# GaInCu2O4 (P-3m1): finding the biaxial strain in the (10-10) plane that gives a chosen minimum direct gap

The question is which biaxial strain in the (10-10) plane gives GaInCu2O4 (P-3m1) a minimum direct gap of 2.360 eV, to within 0.010 eV. I answered it with HSE03 calculations in VASP 6.6.1. The crystal structures used here were relaxed with PBE first. Runs are only available at 0, +0.8, +1.6 and +2.4 %.

I started at 0 % and got 2.521 eV.

The value from the first run, at the edge of the available settings, is too high. That leaves one direction only, and +0.8 % gives 2.440 eV.

The last two runs, joined by a straight line, put the target near +1.59 %. The closest available, +1.6 %, gives 2.362 eV.

Close enough to 2.360 eV, so that ends the search after three runs.